To find the biaxial strain in the (010) plane for which the minimum direct gap of Si2N2O (Cmc2_1) is 4.7 eV (within 0.1 eV), I ran a series of PBE calculations in GPAW 26.7.0. Only -3, -1.5, 0, +1.5 and +3 % can be used as settings.

Starting at 0 %, I obtain 4.9 eV. This is above the target, and a single run does not show which way to go, so I made a second run at -1.5 %. It gives 5.2 eV. A straight line through the last two runs reaches the target at about +1.0 %. The nearest available setting is +1.5 %, which gives 4.7 eV. The value is within the tolerance, so the search was complete after three runs.